# Which of the crystals that contain nitrogen reaches a chosen band gap

The task is to find, among 9 crystals that contain nitrogen, a crystal with a band gap of 4.6 eV within 0.1 eV. We use BLYP in Quantum ESPRESSO 7.5 and treat the candidates one by one. We take the crystal structures from relaxations carried out beforehand with r2SCAN.

Each candidate comes with a known mean atomic mass, listed here.

```
candidate         mean atomic mass (u)
AlN (wurtzite)                    20.5
TaNbN2 (Pc)                       75.5
SiGe5N8 (Pm)                      35.9
TiW3N2 (Imm2)                    104.6
GaAlN2 (P-4m2)                    31.2
ScAlN2 (R3m)                      25.0
Hf5TiC2N4 (C2/m)                  85.0
HfTaN (P31m)                     124.5
InAlN2 (R3m)                      42.5
```

The choice of the next candidate follows a trend seen in earlier results for crystals that contain nitrogen: a higher mean atomic mass mostly comes with a smaller band gap.

A first calculation, for ScAlN2, returns 3.2 eV. Since the result falls short of the target, the next candidate has a lower mean atomic mass. We take AlN (20.5 u) and find 4.6 eV. This is the crystal the search looks for, and the search ends after two runs.